For ZrHfO4 (Pmmn), the biaxial strain in the (001) plane giving a volume per atom of 10.87 Å³, within 0.03 Å³, was sought. The runs used PET-MAD-S 1.6 in UPET 0.3.1. Runs were available for -3, -2, -1 and 0 %, and only for these.

Starting at 0 %, the calculation returned 11.21 Å³. The value so far was too high. Because stretching a crystal usually gives it more volume, the next run used -1 %, which gave 11.03 Å³. From the last two runs, a linear estimate placed the target near -1.9 %. Since -2 % was the closest available setting, it was used, giving 10.86 Å³. This was within the tolerance, and the search ended after three runs.